# Biaxial strain in the (0001) plane and the density of VPtSe2S2 (P-3m1)

At which biaxial strain in the (0001) plane does the density of VPtSe2S2 (P-3m1) reach 6.953 g/cm³, within 0.007 g/cm³? PBE+D3(BJ) calculations in VASP are used to find out. Runs are available only at -1.6, -0.8, 0, +0.8 and +1.6 %.

At 0 %, the starting point, the result is 6.930 g/cm³. Because stretching a crystal usually lowers its density, a value that is too low calls for a move toward −0.8 %. That run gives 6.951 g/cm³. The search is complete after two runs, since this value is within the tolerance.